Determination of the pressure at which HgPI2N (Amm2) attains a specified volume per atom

For HgPI2N (Amm2), the pressure is to be found at which the volume per atom equals 26.46 Å³ within 0.30 Å³. Runs are made with rev-vdW-DF2 in VASP 6.6.1. Runs are limited to the following settings: 0, 1, 2, 3 and 4 GPa.

Starting at 0 GPa, the calculation yields 31.47 Å³. So far the value is too high. It is known that pressure lowers the volume per atom, and the search is therefore moved to 2 GPa, where 27.61 Å³ results. From a straight line through the two latest points, the target is expected at about 2.6 GPa. A run at 3 GPa, the nearest possible setting, gives 26.53 Å³. The target of 26.46 Å³ is thus reached within the tolerance, and the search ends here.